We determine the share of Br replaced by Cl for which the Poisson's ratio of CsLiBr2 (P4/nmm) comes to 0.3240, within 0.0007, by a sequence of calculations with PBE in GPAW. At settings other than 0, 25, 50 and 100 %, no runs could be done.

A first run is made at 0 %. It gives 0.3353.
The first run was made at one end of the available range of settings, and its value was too high. Only settings on one side therefore remain, and the next run, at 50 %, gives 0.3242.
With this value the tolerance is met, and the search is complete.